We looked for a crystal among 14 films that contain zinc whose ionisation energy is 6.19 eV, with a tolerance of 0.10 eV. Each candidate was calculated in turn with PBEsol in GPAW. We start from the band gaps of the candidates, which were calculated before:

```
candidate,crystal structure,film,band gap (eV)
ZnHgSeS(11-20),P3m1,8.0 Å,1.318
ZnTe(10-10),–,"11 Å, Te at the surface",1.678
MgZn2O3(010),Imm2,14.5 Å,1.579
CaZnCdSb2(11-20),P3m1,9.1 Å,0.713
SrZn2Sb2(11-20),P-3m1,6.7 Å,0.447
ZnSe(10-10),wurtzite,10.4 Å,1.701
MgZnO2(010),C2/m,7.5 Å,0.842
BaZnAsF(100),P4/nmm,8.4 Å,0.948
Zn2BeS3(11-20),P3m1,5.5 Å,2.288
Zn2TeS(11-20),P3m1,8.1 Å,1.990
Zn5Se2S3(110),–,"10 Å, Se at the surface",2.092
ZnCuTeS(11-20),R3m,7.6 Å,0.265
Zn5Se3S2(110),–,"10 Å, S at the surface",1.757
MgZn2CdS4(11-20),P3m1,3.9 Å,2.893
```

For films that contain zinc, a larger band gap usually goes along with a higher ionisation energy, based on earlier results. This helped us choose the next candidate.

First we calculated MgZnO2(010): 4.83 eV. That falls short of the target. Moving to a larger band gap, we tried Zn2TeS(11-20) at 1.990 eV, which gives 5.50 eV. This is too low, so next we tried a crystal with a larger band gap: Zn2BeS3(11-20), whose band gap is 2.288 eV. It gives 6.20 eV. So this is the crystal we were looking for.